**Search among crystals that contain mercury for a target shear modulus**

We searched 10 crystals that contain mercury for one with a shear modulus of 20.38 GPa (within 0.30 GPa). Candidates were calculated one after another with PBE in VASP. The table below lists the volume per atom of each candidate, taken from earlier calculations.

| candidate | volume per atom (Å³) |
|---|---|
| TlHgCl3 (cubic perovskite) | 30.342 |
| ZnCdHgSe3 (P3m1) | 28.041 |
| ZnHgSiTe4 (I-4) | 33.506 |
| ZnHgTeS (P-4m2) | 28.007 |
| MgCd2HgSe4 (Amm2) | 29.303 |
| ZnHgSeS (R3m) | 25.219 |
| HgS (rock salt) | 21.686 |
| TiCo2Hg (Heusler) | 13.957 |
| ZnCdHg2Te4 (Pmm2) | 34.757 |
| ZnHgS2 (R3m) | 23.418 |

Earlier results for crystals that contain mercury showed that those with a larger volume per atom mostly have a lower shear modulus. This guided the choice of candidates. The search began with TlHgCl3. Its shear modulus was 8.66 GPa. The value was below the target. We moved to a smaller volume per atom and took ZnHgS2 (23.418 Å³), which gave 21.79 GPa. The last two results, on a straight line, pointed to a volume per atom of about 24.162 Å³. Among those left, ZnHgSeS (25.219 Å³) was nearest. Its result was 20.37 GPa. So this was the crystal in question, found after three runs.